Screening crystals of space group C222 that contain oxygen for a given shear modulus

The question here is which of 8 crystals of space group C222 that contain oxygen has a shear modulus of 58.5 GPa, within 2.0 GPa. The shear modulus was calculated with rigid-ion Morse in LAMMPS 22 Jul 2025, for one candidate at a time.

Earlier calculations give the mean nearest-neighbour distance of every candidate. These values are collected in the table below.

```
candidate	mean nearest-neighbour distance (Å)
Ti3SnO8	1.924
Ti2SnO6	1.794
Zr2GeO6	1.845
Zr3TiO8	2.022
Zr2TiSnO8	2.009
Ti2GeO6	1.744
ZrTi3O8	1.925
ZrGe2SnO8	1.911
```

Earlier results for crystals of space group C222 that contain oxygen show that those with a larger mean nearest-neighbour distance mostly have a higher shear modulus. We use this to guide the choice of candidates.

For the first candidate, Zr2GeO6, the calculation yields a shear modulus of 7.9 GPa.

This is below the target, so we turned to Zr2TiSnO8, whose mean nearest-neighbour distance of 2.009 Å is larger. Its result is 72.0 GPa.

Since the result is too high, we moved to a smaller mean nearest-neighbour distance and calculated ZrTi3O8 (1.925 Å), obtaining 58.4 GPa.

This crystal is the one we were looking for, and the search ends here.